In this exercise, the band gap of 10 crystals that contain zinc is calculated one candidate at a time, using PBEsol in the unnamed plane-wave code, until one comes within 0.100 eV of 1.376 eV.

For each candidate the mean nearest-neighbour distance is known from earlier work, and the values are shown below.

<table>
<tr><th>candidate</th><th>structure</th><th>mean nearest-neighbour distance (Å)</th></tr>
<tr><td>Ca2Zn5Ni5</td><td>P-3m1</td><td>2.5228</td></tr>
<tr><td>Zn2CdSeS2</td><td>Cmc2_1</td><td>2.3755</td></tr>
<tr><td>ZnAl2Se4</td><td>I-4</td><td>2.4120</td></tr>
<tr><td>Zn3Al3SbAs2Se3</td><td>Cm</td><td>2.4489</td></tr>
<tr><td>Zn2BeSe2S</td><td>P3m1</td><td>2.2956</td></tr>
<tr><td>Y3Zn2Ag</td><td>P4/mmm</td><td>3.0527</td></tr>
<tr><td>ZrZnN2</td><td>P3m1</td><td>2.0241</td></tr>
<tr><td>Zn3CdHg2O6</td><td>Cm</td><td>2.0465</td></tr>
<tr><td>Mg2ZnO3</td><td>P2_1/m</td><td>2.1040</td></tr>
<tr><td>MgZn3Si4N8</td><td>P1</td><td>1.8170</td></tr>
</table>

For crystals that contain zinc, previous calculations suggest that as the mean nearest-neighbour distance rises, the band gap tends to fall. We choose the next candidate on that basis.

1. For Mg2ZnO3, the first candidate, the calculated band gap is 3.031 eV.
2. The result is above the target, so we move to a crystal with a larger mean nearest-neighbour distance. We choose Ca2Zn5Ni5 (2.5228 Å), which gives 0.000 eV.
3. The last two results, joined by a straight line, point to a mean nearest-neighbour distance near 2.3327 Å. We therefore try Zn2BeSe2S (2.2956 Å), the nearest remaining candidate, and obtain 1.885 eV.
4. A linear estimate from the last two results suggests a mean nearest-neighbour distance of about 2.3570 Å. Among those left, Zn2CdSeS2 is nearest, with 2.3755 Å. Its result is 1.426 eV.

This crystal meets the requirement, so no further candidates need to be checked.